To find the biaxial strain in the (11-20) plane at which MoN (NiAs type) has a Fermi velocity of 6.943 ×10⁵ m/s within 0.020 ×10⁵ m/s, runs at several settings are calculated with rSCAN in VASP 6.6.1. All structures used here had previously been relaxed with r2SCAN. Calculations are available only at 0, +0.75, +1.5 and +2.25 %.

Starting at 0 %, the result is 7.063 ×10⁵ m/s. The search began at the end of the range of settings, where the result came out too high. This leaves settings on one side only. With +0.75 % the calculation gives 6.945 ×10⁵ m/s. Since the value is now within the tolerance, no further runs are needed. The search took two runs in all.